The search covers 16 films with (010) faces. Goal: an electron affinity of 4.09 eV, within 0.10 eV. Each candidate is run separately with PBE in GPAW 26.7.0. Geometries were taken from PBEsol relaxations done before these calculations.

Below, the band gap of each candidate, taken from earlier calculations.

| candidate | crystal structure | film | band gap (eV) |
|---|---|---|---|
| GaAlN2(010) | Pmc2_1 | 10.9 Å | 2.3 |
| Zn5SeS4(010) | Cm | 7.7 Å | 2.5 |
| Cd2SnO4(010) | Pbam | 14.9 Å | 0.5 |
| LiC(010) | Immm | 4.8 Å | 3.6 |
| Sc2Ge2Te3Se2(010) | Cm | 5.7 Å | 1.2 |
| Al2GaInS6(010) | Cm | 5.5 Å | 1.8 |
| AlGa2AsP2(010) | Cm | 3.9 Å | 1.9 |
| Al2GaP3(010) | Imm2 | 11.6 Å | 1.3 |
| AlInP2(010) | Pmc2_1 | 20.8 Å | 1.4 |
| SiO2(010) | Cc | 13.1 Å | 1.7 |
| TiSnO4(010) | Cmmm | 10.0 Å | 1.7 |
| AlGa5P6(010) | Cm | 17.3 Å | 1.1 |
| AlGaInP3(010) | Cm | 7.9 Å | 1.4 |
| Li2AgCl3(010) | Immm | 13.1 Å | 2.8 |
| BiSI(010) | Pnma | 4.2 Å | 2.4 |
| Bi2Sb2Te3S3(010) | Cm | 4.1 Å | 1.5 |

In earlier results on films with (010) faces, band gaps and electron affinities mostly move in opposite directions: a larger band gap, a smaller electron affinity. That guides the choice. Starting with AlGa2AsP2(010) gives 3.71 eV. To bring the value up, the next candidate has a smaller band gap: SiO2(010) (1.7 eV). It returns 4.44 eV. Linear estimate from the last two results: a band gap near 1.8 eV. Of the remaining candidates, Al2GaInS6(010), at 1.8 eV, comes nearest. Result: 4.00 eV. The search ends here, after three runs. This crystal is the one sought.